Using SevenNet with SevenNet-0, I determine at which thickness of a film with (10-10) faces the surface energy of AlN (wurtzite) is 2.077 J/m², to within 0.002 J/m². The protocol allows runs at 5.4, 8.1, 10.8 and 13.5 Å and at no other settings.

The first run, at 8.1 Å, gives 2.062 J/m². Too low so far. Since a single point does not tell me the direction, I run at 5.4 Å as well and obtain 1.917 J/m². That was the wrong direction. Next I take 10.8 Å, on the other side, with a result of 2.077 J/m². This is within the tolerance, so I stop here.